The question is which of 12 crystals that contain rhenium has a density of states near the Fermi level of 0.43 states/eV per atom, within 0.02 states/eV per atom. We calculate the density of states near the Fermi level with PBEsol in CP2K, one candidate at a time. The mean atomic mass of every candidate is known in advance, so here it is.

| candidate | structure | mean atomic mass (u) |
|---|---|---|
| SrReTeO6 | P312 | 55.3 |
| ZnAgRe2 | P4/mmm | 136.4 |
| Na2ReMoO6 | R-3 | 42.4 |
| RuRe2B2 | P4/mbm | 99.0 |
| OsRe2B2 | P4/mbm | 116.9 |
| FeRe2B2 | P4/mbm | 90.0 |
| InAgRe2 | P4/mmm | 148.8 |
| Ba2CaReS6 | I4/m | 69.3 |
| Cr3Re | P4/mmm | 85.5 |
| AlCoNiRe | P4mm | 82.7 |
| ReW3 | P4/mmm | 184.4 |
| Sr2MgReS6 | Fm-3m | 57.8 |

Among crystals that contain rhenium, a higher mean atomic mass has mostly gone with a higher density of states near the Fermi level in earlier results, so we can use the mean atomic mass as a guide.

Let's begin with RuRe2B2. Its density of states near the Fermi level is 0.62 states/eV per atom.

Too high. We go to a lower mean atomic mass and take Ba2CaReS6, whose mean atomic mass is 69.3 u. That gives 0.48 states/eV per atom.

Fitting a straight line through the last two results gives a mean atomic mass near 58.7 u. We pick Sr2MgReS6, at 57.8 u, the nearest one left, and get 0.65 states/eV per atom.

The rule of thumb doesn't hold for Sr2MgReS6: the result got further from the target, so other things matter besides the mean atomic mass. Since that's too high, we look for a lower mean atomic mass. For Na2ReMoO6 the mean atomic mass is 42.4 u, and the result is 0.25 states/eV per atom.

Using a straight line through the two latest results, we'd want a mean atomic mass of about 49.3 u. Among those left, SrReTeO6 is nearest at 55.3 u, and its result is 0.42 states/eV per atom.

Since the result is within the tolerance of the target value, this is the crystal we wanted.